Which of the crystals that contain hydrogen has the required band gap

We look among 11 crystals that contain hydrogen for one with a band gap of 3.667 eV, to within 0.200 eV. Each candidate is calculated separately with r2SCAN+D4 in VASP. The formation energies of the candidates, known from earlier calculations, are as follows:

```json
[
  {"candidate": "CdH2O2", "structure": "P-3m1", "formation energy (eV/atom)": -1.1854},
  {"candidate": "NaHO", "structure": "Pbcm", "formation energy (eV/atom)": -1.4890},
  {"candidate": "CdH2O2", "structure": "P3m1", "formation energy (eV/atom)": -0.9858},
  {"candidate": "NaHO", "structure": "P2_1/m", "formation energy (eV/atom)": -1.4791},
  {"candidate": "AgHF2", "structure": "R-3m", "formation energy (eV/atom)": -1.4020},
  {"candidate": "NaHO", "structure": "R3m", "formation energy (eV/atom)": -1.4421},
  {"candidate": "Mg3H4O5", "structure": "P-3m1", "formation energy (eV/atom)": -2.1090},
  {"candidate": "LiHF2", "structure": "R-3m", "formation energy (eV/atom)": -2.4943},
  {"candidate": "NaHO", "structure": "Cmcm", "formation energy (eV/atom)": -1.4787},
  {"candidate": "Cd3H4O5", "structure": "P-3m1", "formation energy (eV/atom)": -1.1866},
  {"candidate": "NaHF2", "structure": "R-3m", "formation energy (eV/atom)": -2.4237}
]
```

Among crystals that contain hydrogen, a higher formation energy has mostly gone with a smaller band gap in earlier results, and this guides which candidate to try next.

Starting with CdH2O2 (P-3m1), we obtain 2.245 eV. That is below the target, so the next candidate should have a lower formation energy: NaHO (Cmcm), whose formation energy is -1.4787 eV/atom. It gives 3.773 eV. This crystal falls within the tolerance of the target, so the search ends with it.